# Search over biaxial strain in the (100) plane for a chosen volume per atom of BaTiO3 (P4mm)

Using LAK in VASP, I searched for the biaxial strain in the (100) plane at which BaTiO3 (P4mm) has a volume per atom of 14.030 Å³, to within 0.050 Å³. The available runs cover -3, -1.5, 0, +1.5 and +3 % and nothing in between.

My first calculation is at 0 %. It gives 13.483 Å³. At this point the value was too low, and it is known that stretching a crystal usually gives it more volume. Following that, I tried +1.5 %, which gave 13.757 Å³. From a straight line through the last two runs I expect the target near +3.0 %, so I go to +3 %, the closest available. The result is 14.018 Å³. That is close enough, so no further runs were needed.